# Selecting from carbon-doped crystals by substitution energy

Among 15 carbon-doped crystals, one with a substitution energy of 1.411 eV, within 0.100 eV, is sought. The substitution energy is obtained with PBEsol in VASP, one candidate per run. The change in volume per atom of each candidate is known from earlier calculations and is listed below.

```
candidate  crystal structure                     defect  change in volume (%)
V2N                    P-31m  C-doped, cell of 27 atoms                 0.369
Si2GeN4                   Cc  C-doped, cell of 28 atoms                 1.162
Hf3Ge3N8                  R3  C-doped, cell of 28 atoms                 1.353
ZrHf4N5                 R-3m  C-doped, cell of 30 atoms                 0.572
CrB                     Cmcm  C-doped, cell of 24 atoms                -0.602
Sc4AlN5                 R-3m  C-doped, cell of 40 atoms                 0.551
MgSiN2                  P3m1  C-doped, cell of 36 atoms                 0.381
ZrCdN2                  R-3m  C-doped, cell of 28 atoms                 0.482
Zr3Ge3N8                R-3m  C-doped, cell of 28 atoms                 1.040
LiAgOs2O6                R32  C-doped, cell of 40 atoms                 0.896
Au2P3                   C2/m  C-doped, cell of 30 atoms                -2.469
Mn2B                  I4/mcm  C-doped, cell of 24 atoms                -0.488
TiMoN2                 P-3m1  C-doped, cell of 36 atoms                 0.449
Na3N                  P6/mmm  C-doped, cell of 32 atoms                 2.003
AlGa5N6                   R3  C-doped, cell of 48 atoms                 0.502
```

The choice is guided by earlier results for carbon-doped crystals: a higher substitution energy is mostly found where the change in volume per atom is larger.

The search starts with C-doped MgSiN2, which gives 2.674 eV. To bring the value down, C-doped CrB is calculated next, with a smaller change in volume per atom of -0.602 %. It yields 1.438 eV. This crystal is the one that was looked for, and the search ends here.